At which strain along [0001] under uniaxial stress does the density of MoSnS4 (P-6m2) come to 4.862 g/cm³ within 0.010 g/cm³? This was determined from a series of LDA calculations performed with CP2K 2026.2. Runs are available at 0, +1.5, +3 and +4.5 % and at no other settings.

The initial setting of +3 % results in 4.923 g/cm³. Because stretching a crystal usually lowers its density, a result that is too high points towards +4.5 %. The calculation at that setting gives 4.856 g/cm³.

This meets the target within the tolerance, and the search is therefore complete. Interpolated between the calculated settings, the exact value 4.862 g/cm³ lies at approximately +4.37 %.